The question is which biaxial strain in the (001) plane brings the band gap of ZrO2 (P2_1/c) to 5.90 eV, within 0.02 eV. Each run uses HSE06@PBE in GPAW. The structures used here were relaxed with PBEsol in advance. Only the settings -3, -1.5, 0, +1.5 and +3 % are available for runs.

At 0 %, the result is 5.58 eV.

Too low so far. With a single run the direction is unknown, so −3 % is tried next: 5.89 eV. That meets the target of 5.90 eV within tolerance. The search stops here, after two runs.